Calculations with SevenNet-l3i5 in SevenNet 0.13.0 serve to locate the pressure at which ZrZn2AuPd4 (R-3m) reaches a lattice parameter c of 22.00 Å, within 0.02 Å. Only the settings 0, 2.5, 5 and 10 GPa were available for the runs.

At 2.5 GPa, the first run yields 21.88 Å. So far the result is too low, and because pressure usually shortens the lattice parameters, the search moves to 0 GPa. There the calculation gives 22.01 Å. Here the target of 22.00 Å is met within the tolerance, after two runs in total.